### Picking from crystals of three elements the crystal closest to a target minimum optical phonon frequency

We look among 9 crystals of three elements for one whose minimum optical phonon frequency is 45.79 cm⁻¹, to within 3.00 cm⁻¹. Each candidate is calculated separately with PET-OMat-S+D3(BJ) in UPET 0.3.1.

Here is the bulk modulus of each candidate, known from earlier calculations:

| candidate | bulk modulus (GPa) |
|---|---|
| In5AsP4 (Imm2) | 61.78 |
| MgSnN2 (P3m1) | 119.83 |
| In2BN3 (Cmc2_1) | 179.57 |
| Ga5As4P (Cm) | 68.32 |
| WMoTe4 (P-6m2) | 51.23 |
| CdPbI4 (P3m1) | 14.59 |
| In2AsP (P3m1) | 57.62 |
| Zn2BrCl3 (P3m1) | 25.90 |
| CsCdP (P4/nmm) | 24.71 |

The choice is guided by earlier results for crystals of three elements, in which a higher bulk modulus mostly meant a higher minimum optical phonon frequency.

We start with In2AsP, which gives 28.81 cm⁻¹. The result is below the target, so we move to a higher bulk modulus. Ga5As4P has 68.32 GPa and gives 60.40 cm⁻¹. A straight line through the last two results puts the target at a bulk modulus of about 63.37 GPa. Of the candidates left, In5AsP4 comes nearest, at 61.78 GPa, and gives 47.39 cm⁻¹. That fits, so the search stops with this crystal after three runs.